## Picking one of the crystals that contain titanium by its formation energy

Which crystal should we pick? The candidates are 10 crystals that contain titanium. The goal is a formation energy of -0.8985 eV/atom, within 0.0500 eV/atom. We compute the formation energy of each candidate separately, with r2SCAN in the unnamed code. The table below lists the mean nearest-neighbour distance for each candidate. These values come from earlier calculations.

```
candidate,mean nearest-neighbour distance (Å)
Ba2SrTi3O9 (P-3m1),2.1441
TiVCN (P4mm),2.0655
Ti3In (P4/mmm),2.8346
TiNb2N3 (P-6m2),2.1930
TiWSi2Ge2 (F222),2.5297
Ti4Ni3RuSi4 (Pm),2.4050
HfTi3Al2C2 (P3m1),2.3245
Ti3Al2RuN2 (P3m1),2.2417
Ti3Co4Pt (R-3m),2.4072
TiTa2Nb2N5 (I4/mmm),2.1442
```

In earlier results for crystals that contain titanium, mean nearest-neighbour distance and formation energy mostly rise together. So we pick candidates by their mean nearest-neighbour distance.

We begin with TiNb2N3. Its calculated formation energy is -1.4208 eV/atom. With the result below the target, the search moved to HfTi3Al2C2, whose mean nearest-neighbour distance is larger at 2.3245 Å, and obtained -0.7957 eV/atom. A linear estimate gives a mean nearest-neighbour distance of about 2.3029 Å. We choose Ti3Al2RuN2, whose mean nearest-neighbour distance of 2.2417 Å is the closest remaining. The calculation gives -0.9246 eV/atom. We have found the crystal we were looking for. The search is over.